Find which of 12 crystals that contain calcium has an elastic constant C33 within 10.0 GPa of 218.7 GPa. Each candidate is calculated in turn, using r2SCAN in the unnamed plane-wave code.

Earlier calculations give the formation energy of each candidate, listed below.

| candidate | formation energy (eV/atom) |
|---|---|
| CaCdGeP2 (P6_3mc) | -0.5206 |
| Ca3MgO4 (P4/mmm) | -3.0676 |
| CaLa2MnO6 (R-3) | -3.1810 |
| CaAl2Te4 (P-42m) | -0.8386 |
| Ca3MgC4N8 (R-3m) | -0.9649 |
| CaHf2PbO6 (P4/mmm) | -3.0993 |
| CaMgTi2P4 (P4/mmm) | -0.8580 |
| CaInAsSe (R3m) | -1.0920 |
| CaCoNiGe2 (I-4m2) | -0.4933 |
| Rb5Ca2As3 (I4/mmm) | -0.7281 |
| CaSn2PbO6 (P4/mmm) | -1.9384 |
| CaZnO2 (P-6m2) | -2.2109 |

Among crystals that contain calcium, a higher formation energy has mostly gone with a lower elastic constant C33 in earlier results, and we use this to choose.

We begin with Rb5Ca2As3, which gives 36.0 GPa. The value is too low. Moving to a lower formation energy, Ca3MgO4 (-3.0676 eV/atom) gives 242.1 GPa. Too high. We therefore take CaZnO2, whose formation energy is higher (-2.2109 eV/atom), and obtain 222.9 GPa. The result agrees with the target of 218.7 GPa within the tolerance, so this is the crystal sought.